Among 10 crystals that contain germanium, which one has a minimum direct gap of 1.7 eV, to within 0.2 eV? Each candidate is calculated in turn with SCAN, using VASP 6.6.1. Each crystal structure was first relaxed with PBEsol, and the calculations were then performed on the relaxed structures. We already know the mean atomic mass of all the candidates. The values are listed below.

| candidate | structure | mean atomic mass (u) |
|---|---|---|
| GeO2 | P6_222 | 34.9 |
| SiGe3 | Cm | 61.5 |
| GeSnO4 | Pnc2 | 42.6 |
| Sr2Ge | Pnma | 82.6 |
| MgGeO3 | R-3 | 29.0 |
| TiGe2SnO6 | P4mm | 40.8 |
| ZnGeSeC | I2_12_12_1 | 57.2 |
| RuGe | P2_13 | 86.8 |
| Mg2SiGeO6 | R3 | 24.5 |
| MgZnGe2O4 | P3m1 | 37.4 |

In earlier results for crystals that contain germanium, crystals with a higher mean atomic mass have usually had a smaller minimum direct gap. The search makes use of this trend.

The search begins with TiGe2SnO6, for which the result is 2.9 eV. Since the value is too high, we try ZnGeSeC, whose mean atomic mass is higher at 57.2 u. The result is 1.0 eV. The result is below the target, so we move to a crystal with a lower mean atomic mass. We choose GeSnO4 (42.6 u), which gives 2.0 eV. Over three runs, no crystal matched. Taking the results and the search rule together, the mean atomic mass of the crystal sought ought to lie between 42.6 u and 57.2 u. No candidate left untried has a value in that range, so the search ends here. The best result was 2.0 eV, for GeSnO4.